Longitudinal speed of sound among crystals that contain tungsten

Our aim was to find a candidate among 15 crystals that contain tungsten with a longitudinal speed of sound within 0.10 km/s of 4.99 km/s. The calculations were done one crystal at a time in the unnamed code with LDA. From earlier calculations we already know the mean nearest-neighbour distance for every candidate. These values are shown here:

| candidate | structure | mean nearest-neighbour distance (Å) |
|---|---|---|
| HfWN2 | P-6m2 | 2.175 |
| WO3 | ReO3 type | 1.888 |
| WSiGe | Cmme | 2.595 |
| WMo | CsCl type | 2.705 |
| W2MoSn6 | C222 | 2.861 |
| HfWO4 | Cmmm | 2.006 |
| WGe2 | I4/mmm | 2.655 |
| W3Mo5N8 | Pmm2 | 2.133 |
| Ta2WN3 | R32 | 2.188 |
| WMo | Cmme | 2.700 |
| WSi2 | I4/mmm | 2.578 |
| Ca2WMoO8 | I-4 | 1.878 |
| WSiGe | Cmmm | 2.611 |
| WMo2Sn6 | C222 | 2.859 |
| WMoO4 | Cmmm | 1.948 |

Earlier results for crystals that contain tungsten show that those with a larger mean nearest-neighbour distance mostly have a lower longitudinal speed of sound. We used this to guide which candidate to try.

1. First we calculated WO3: 7.86 km/s.
2. This is higher than we want, so we went to WMo2Sn6, whose mean nearest-neighbour distance of 2.859 Å is larger. We get 4.92 km/s.

That is close enough, so this is the one.